How to search crystals that contain silicon for a target Fermi velocity

Which of these 8 crystals that contain silicon has a Fermi velocity of 9.48 ×10⁵ m/s, to within 0.30 ×10⁵ m/s? To find out, we calculate the Fermi velocity for one candidate at a time, using optB88-vdW in VASP. These calculations did not relax the structures themselves. The structures had already been relaxed with PBE.

For each candidate, the mean atomic mass is already available. The table below lists it.

```
candidate,structure,mean atomic mass (u)
Ti2ZnSi,Pmmm,47.3
VNiSi,half-Heusler,45.9
TaVSi2,R-3m,72.0
SiSn,NiAs type,73.4
Nb2SiC,P4/mmm,56.5
SiGe,P2/c,50.4
SiSn,P2/c,73.4
SiSn,CsCl type,73.4
```

Let us use what is already known about crystals that contain silicon. For these crystals, earlier results show that a higher mean atomic mass mostly comes with a higher Fermi velocity, and this helps us decide which candidate to try. The first candidate is VNiSi. Its Fermi velocity comes out as 1.32 ×10⁵ m/s. Too low. So the next pick has a higher mean atomic mass. TaVSi2, with 72.0 u, gives 3.44 ×10⁵ m/s. Too low, so next comes SiSn (NiAs type) with a higher mean atomic mass of 73.4 u, giving 9.30 ×10⁵ m/s. This lies close enough to 9.48 ×10⁵ m/s, so the search ends with this crystal after three runs.